The biaxial strain in the (0001) plane giving a minimum direct gap of 1.56 eV ± 0.04 eV for Ga2SeS (R3m) is sought. Runs are made with r2SCAN+D4 in VASP 6.6.1. The available settings are limited to -1, 0, +1 and +2 %.

The first run is made at 0 %. Result: 1.77 eV. This is too high. The direction is not known from one run, so a second run is made at -1 %. It gives 2.04 eV. The last two runs, joined by a straight line, put the target near +0.8 %. At +1 %, the nearest available setting, 1.55 eV is obtained. This meets the target of 1.56 eV within the tolerance. No further runs were made.